Searching crystals of space group Cmme for a target density of states near the Fermi level

Among 12 crystals of space group Cmme, one with a density of states near the Fermi level of 0.552 states/eV per atom (tolerance 0.020 states/eV per atom) is sought. Each candidate is calculated in turn with PBE in VASP 6.6.1.

Earlier calculations give the volume per atom of each candidate:

| candidate | volume per atom (Å³) |
|---|---|
| TaW | 17.09 |
| Cd3AsP | 25.81 |
| Hg3BiAs | 28.92 |
| Cd3SbAs | 29.27 |
| Al2CuRu | 13.53 |
| WMo | 15.99 |
| InSn | 27.95 |
| Zn3AsP | 19.85 |
| InAuS | 31.35 |
| TiW | 16.54 |
| Zn3BiAs | 24.34 |
| InAuO | 21.58 |

For crystals of space group Cmme, earlier results link a larger volume per atom mostly to a lower density of states near the Fermi level. The next candidate is picked accordingly.

1. For InAuO, tried first, the density of states near the Fermi level comes out at 0.068 states/eV per atom.
2. The result is too low. WMo, with the smaller volume per atom of 15.99 Å³, follows and gives 0.553 states/eV per atom.

This matches 0.552 states/eV per atom within the tolerance, so this crystal is the one looked for.